At which biaxial strain in the (010) plane does the in-plane stress of Sc4InN5 (Immm) come to 4.6 GPa, within 0.6 GPa? This is determined by calculations with LDA in SIESTA 5.4.2. The available settings are limited to -1.6, -0.8, +0.8 and +1.6 %, and no runs are possible in between.

The first run, at +0.8 %, gives 3.4 GPa.

The result so far is too low, and more stretching needs more tensile stress. On that basis the search continues with +1.6 %, which returns 6.5 GPa.

Neither +0.8 % nor +1.6 % gives a result within tolerance, although the target of 4.6 GPa lies between them and no setting exists in between. The better of the two is +0.8 %, at 3.4 GPa. A linear estimate places the target at approximately +1.11 %.